**NiTeSe (P3m1): setting the density by strain along [0001] under uniaxial stress**

Target: a density of 7.637 g/cm³ for NiTeSe (P3m1), within 0.007 g/cm³. The setting varied is strain along [0001] under uniaxial stress, and each run uses PBEsol in VASP 6.6.1. No settings other than -1, 0, +1 and +2 % are available for calculation.

At +1 %, the first result is 7.547 g/cm³. With the result too low and given that stretching a crystal usually lowers its density, the search moves to -1 %: 7.637 g/cm³. That meets the target of 7.637 g/cm³ within the tolerance, and the search stops after two runs.